My aim was a crystal with a band gap of 0.32 eV, within 0.02 eV, chosen from 8 crystals of space group Imm2 that contain arsenic. I calculated each candidate's band gap in turn with WC in SIESTA. The atomic positions and cells had been relaxed with PBEsol before I ran these calculations.

Here is the mean atomic mass of each candidate, known in advance:

```
candidate     mean atomic mass (u)
Nb2AsP                        72.9
In5SbAs2P2                    90.8
Al5SbAs2P2                    46.8
AlGa2Sb2As                    80.8
AlIn2As3                      80.2
Ga3Sb2As                      87.9
Ga5SbAs2P2                    68.2
Al2Ga3Sb3As2                  77.8
```

Earlier results for crystals of space group Imm2 that contain arsenic show that those with a higher mean atomic mass mostly have a smaller band gap, and I used this to guide my choice.

I started with Ga3Sb2As, which gives 0.00 eV. Falling short of the target, I turned to a crystal with a lower mean atomic mass, Al2Ga3Sb3As2 at 77.8 u. It gives 0.33 eV. That value is what I was looking for, so the search ends with this crystal.